**The strain along [001] under uniaxial stress required for a prescribed volume per atom in Ta2NbVO10 (Pm)**

The aim is to find the strain along [001] under uniaxial stress at which the volume per atom of Ta2NbVO10 (Pm) equals 13.744 Å³ to within 0.006 Å³. I use PBE calculations carried out with SIESTA. For this question I was limited to -1.5, -0.75, 0, +0.75 and +1.5 %.

A first calculation at +1.5 % results in 13.802 Å³. At this point my result was too high. It is known that stretching a crystal usually gives it more volume, so the next setting I chose was +0.75 %, and it yielded 13.770 Å³.

A straight line through the last two runs reaches the target at about +0.14 %. The nearest available setting is 0 %, which gives 13.742 Å³. This is close enough to 13.744 Å³ to meet the tolerance, and I stopped there.